### Looking among crystals that contain sodium for one with a given band gap

The question is which of 10 crystals that contain sodium has a band gap of 1.2 eV, within 0.1 eV. The band gap is calculated for one candidate at a time with PBEsol in VASP. From earlier calculations, the formation energy of each candidate is already known:

\begin{tabular}{lrr}
\hline
candidate & structure & formation energy (eV/atom) \\
\hline
Na6CdSn2 & C2/m & -0.1741 \\
KNa2AsO4 & I-42m & -1.7655 \\
Na2Li2AgBr2Cl3 & Imm2 & -1.4706 \\
Na3Ca2Cl7 & I4/mmm & -1.9971 \\
KNa2AuO2 & I4mm & -1.0903 \\
NaMoSO & R3m & -1.1890 \\
NaAlTe2 & P3m1 & -0.4298 \\
Na2Ni3P2Cl2 & C2/c & -0.5553 \\
NaScO2 & I4\_1/amd & -2.8569 \\
NaLiSe2 & P6\_3/mmc & -0.8120 \\
\hline
\end{tabular}

For crystals that contain sodium, earlier results show that the band gap is mostly smaller where the formation energy is higher, so the search follows that trend.

KNa2AuO2 was calculated first and gives a band gap of 2.0 eV. As the result lies above the target, the search continues with Na2Ni3P2Cl2, where the formation energy is higher at −0.5553 eV/atom, and obtains 0.0 eV. A straight line through the last two results puts the target at a formation energy of about −0.8763 eV/atom. Of the remaining candidates, NaLiSe2 comes closest at −0.8120 eV/atom, and it gives 0.3 eV. Going by the results so far and the rule that guided the search, the crystal we want should have a formation energy somewhere between −1.0903 eV/atom and −0.8120 eV/atom, but none of the candidates still untried falls in that range. The closest result came from KNa2AuO2, at 2.0 eV, so this is where the search ends after three runs.